The task is to find the pressure at which TaC (rock salt) has a mean nearest-neighbour distance of 2.176 Å, within 0.001 Å, using LDA in GPAW. Calculations are available only at the following settings: 0, 4, 8, 12 and 16 GPa.

A first run is made at 0 GPa. It gives 2.206 Å. The value so far is too high. Since pressure usually brings the atoms closer together, the next run uses 4 GPa, which gives 2.198 Å. Drawing a straight line through the last two results puts the target near 15.0 GPa. At 16 GPa, the nearest setting, the value is 2.176 Å. This is within the tolerance, which ends the search after three runs.